Which of 12 point defects in crystals that contain lithium has a maximum gap near the Fermi level of 5.687 eV, within 0.100 eV? We answer this by calculating the maximum gap near the Fermi level with r2SCAN in the unnamed plane-wave code, one candidate after the other.

For each candidate, the distance to the site's neighbours is already available from earlier calculations. The values are as follows.

| candidate | crystal structure | defect | mean distance to neighbours (Å) |
|---|---|---|---|
| LiAuTe | Fddd | Mg-doped, cell of 24 atoms | 2.72 |
| LiLa2FeO6 | R-3 | Ca-doped, cell of 40 atoms | 2.62 |
| Li2PNO2 | Cmc2_1 | Si-doped, cell of 36 atoms | 1.67 |
| LiTaO3 | R3c | Hg-doped, cell of 70 atoms | 2.56 |
| LiO | P6_3/mmc | K-doped, cell of 32 atoms | 2.30 |
| LiAlO2 | P4_12_12 | Sn-doped, cell of 32 atoms | 2.06 |
| Li6BrClO2 | P4/mmm | Mg-doped, cell of 30 atoms | 1.96 |
| Li2PdO2 | Immm | N-doped, cell of 45 atoms | 2.04 |
| Li2CdGeSe4 | I-42m | In-doped, cell of 40 atoms | 2.65 |
| LiZrAlPd | F-43m | Y-doped, cell of 32 atoms | 2.81 |
| Li2O | Pnma | 6.25% P | 2.34 |
| Li7TaO6 | R3 | Zn-doped, cell of 28 atoms | 2.15 |

Among point defects in crystals that contain lithium, a larger distance to the site's neighbours has mostly gone with a smaller maximum gap near the Fermi level in earlier results, and the search uses this to choose the next candidate.

1. The search begins with Ca-doped LiLa2FeO6, whose maximum gap near the Fermi level is 1.198 eV.
2. Too low, so we choose a smaller distance to the site's neighbours. The next candidate is Si-doped Li2PNO2 (1.67 Å), which gives 5.638 eV.

With 5.638 eV, Si-doped Li2PNO2 meets the target. In total we needed two runs.